### Which of the crystals of four elements has the shear modulus we need

This search covers 10 crystals of four elements and looks for a shear modulus of 30.10 GPa within 4.00 GPa, using PET-OMAD-S as implemented in UPET for one candidate after another. The following table collects the mean nearest-neighbour distance of the candidates from earlier calculations.

```json
[
  {"candidate": "In7Cu2Ag2Au", "structure": "P2", "mean nearest-neighbour distance (Å)": 2.7757},
  {"candidate": "Cu2HgPbTe4", "structure": "I-42m", "mean nearest-neighbour distance (Å)": 2.6333},
  {"candidate": "K2InAgBr6", "structure": "Fm-3m", "mean nearest-neighbour distance (Å)": 2.9132},
  {"candidate": "YSc2In3N6", "structure": "I4mm", "mean nearest-neighbour distance (Å)": 2.2592},
  {"candidate": "MgBeCdS3", "structure": "P3m1", "mean nearest-neighbour distance (Å)": 2.2845},
  {"candidate": "NbRuCN", "structure": "P-6m2", "mean nearest-neighbour distance (Å)": 2.0289},
  {"candidate": "Sn4TeSeS6", "structure": "R3m", "mean nearest-neighbour distance (Å)": 2.6182},
  {"candidate": "Si3Ge6SnPb2", "structure": "Cm", "mean nearest-neighbour distance (Å)": 2.4916},
  {"candidate": "Na3YIn2S6", "structure": "C2/m", "mean nearest-neighbour distance (Å)": 2.6976},
  {"candidate": "K2TaNbO6", "structure": "Fm-3m", "mean nearest-neighbour distance (Å)": 2.1578}
]
```

Earlier results for crystals of four elements show that those with a larger mean nearest-neighbour distance mostly have a lower shear modulus. We use this to guide the choice among the candidates.

First up is In7Cu2Ag2Au, with a result of 9.44 GPa.

To bring the value up we choose a smaller mean nearest-neighbour distance: Sn4TeSeS6 has 2.6182 Å and gives 24.48 GPa.

A straight line through the last two results puts the target at a mean nearest-neighbour distance of about 2.5593 Å. Of the candidates left, Si3Ge6SnPb2 comes nearest (2.4916 Å), and it gives 26.74 GPa.

This is within the tolerance, so the search ends with this crystal after three runs.